The mean nearest-neighbour distance of crystals that contain silicon compared with a target value

Using PBEsol in the unnamed code, we calculate the mean nearest-neighbour distance of 13 crystals that contain silicon one by one until one reaches 2.30 Å, within 0.04 Å. The following table gives the known mean atomic mass of every candidate.

| candidate | mean atomic mass (u) |
|---|---|
| ZrHf2TiSi4 (Pmm2) | 76 |
| Co3IrSi8 (C2/m) | 49 |
| ZrSiGe2O6 (Pmm2) | 36 |
| LuYSi2O7 (C2) | 39 |
| Si4SnC5 (R3m) | 29 |
| Co3PtSi8 (C2/m) | 50 |
| HfPdRuSi2 (I-4m2) | 88 |
| HfTi3Si4 (Pmmm) | 54 |
| Si3Ge3N8 (Cc) | 30 |
| Ta6Si2Ge (P-62m) | 135 |
| YSi (Cmcm) | 58 |
| Ti2MoSi4Ge2 (C222) | 50 |
| LaScSi (I4/mmm) | 71 |

Earlier data on crystals that contain silicon show a tendency that helps here. Those with a higher mean atomic mass mostly also have a larger mean nearest-neighbour distance, and the next candidate is chosen accordingly. First calculated is YSi, and the result is 2.70 Å. Because this is too high, we try Si3Ge3N8, which has a lower mean atomic mass (30 u), and obtain 1.76 Å. A linear estimate through the last two results gives a mean atomic mass of about 46 u. Next is Co3IrSi8, with 49 u, the closest among the remaining candidates. The result is 2.30 Å. With this result the search is complete, and this is the crystal that was looked for.